Using GPAW 26.7.0 at the HSE06@PBE level, we searched for the biaxial strain in the (10-10) plane giving AlInO3 (R3m) a minimum direct gap of 3.92 eV, within 0.01 eV. Before the calculations, the structures were relaxed using PBE. Calculations can only be run at the following settings: -2.25, -1.5, -0.75 and 0 %.

The first run, at -1.5 %, gives 3.97 eV. That is too high, and one run does not show which way to go, so we tried 0 % next, which gives 3.87 eV. The last two points, joined by a straight line, meet the target at about -0.75 %. We used -0.75 %, the nearest setting, which gives 3.92 eV. That falls within the tolerance, which ends the search after three runs.